## Screening crystals of space group I-4 that contain arsenic for a target band gap

To find which of 10 crystals of space group I-4 that contain arsenic came to a band gap of 1.28 eV, within 0.04 eV, candidates were calculated singly in VASP 6.6.1 with HSE06.

Below, each candidate is listed with its volume per atom, taken from earlier calculations.

| candidate | volume per atom (Å³) |
|---|---|
| Be2SiSnAs4 | 20.39 |
| MgHgGe2As4 | 24.94 |
| BeCdGe2As4 | 22.38 |
| GaInCdSiAs4 | 24.68 |
| ZnCdSi2As4 | 22.75 |
| ZnAgAsO4 | 15.24 |
| MgHgSn2As4 | 27.95 |
| MgIn2SnAs4 | 27.94 |
| MgGa2SiAs4 | 23.13 |
| Be2SiGeAs4 | 19.23 |

For crystals of space group I-4 that contain arsenic, earlier results indicated that the band gap was mostly smaller where the volume per atom was larger. This rule guided the search.

The search began with GaInCdSiAs4, which gave 1.14 eV. Since the value fell short of the target, the next candidate was MgGa2SiAs4, with a smaller volume per atom of 23.13 Å³. Its result was 1.31 eV. As this crystal met the target of 1.28 eV, it was taken as the result of the search.